The question is at which thickness of a film with (11-20) faces the minimum direct gap of ZnCdSeS (R3m) reaches 1.43 eV, within 0.02 eV. Calculations with PBEsol in GPAW answer it. Calculations are available only at 6, 8, 10 and 12 Å, so the answer must be chosen from these settings.

The search begins at 6 Å with a value of 1.82 eV. The value from the first run, made at a limiting setting, exceeds the target. The search therefore continues on the only side left, where 10 Å gives 1.56 eV. A further step in the same direction, to 12 Å, gives 1.43 eV, the last one having fallen short of the target. The result is within the tolerance, which ends the search after three runs.